# Searching among crystals of space group P-4m2 for a crystal with a target formation energy

The formation energy is to be calculated with r2SCAN+D3(BJ) in the unnamed code, one crystal at a time, until one of 9 crystals of space group P-4m2 is found with a value of −3.4011 eV/atom, within 0.1000 eV/atom. For each candidate, the table lists the mean nearest-neighbour distance obtained in earlier calculations.

```
candidate  mean nearest-neighbour distance (Å)
HfSn3S8                                 2.4667
Ga2AsP                                  2.3818
ScTaO4                                  2.0083
In2AsP                                  2.5755
Zr2HfWO8                                2.0709
Zr3HfSe8                                2.6659
Al2AsP                                  2.3916
TaAlO4                                  1.8982
CdCl2                                   2.4821
```

Among crystals of space group P-4m2, a larger mean nearest-neighbour distance has mostly gone together with a higher formation energy in earlier results. The search uses this as a guide.

The first candidate is Al2AsP, with a formation energy of −0.6603 eV/atom. Since the value is too high, the next crystal should have a smaller mean nearest-neighbour distance. The choice is ScTaO4, at 2.0083 Å, and it yields −3.3763 eV/atom. The result matches the target of −3.4011 eV/atom within the tolerance, and this crystal is the one sought. The search ends after two runs.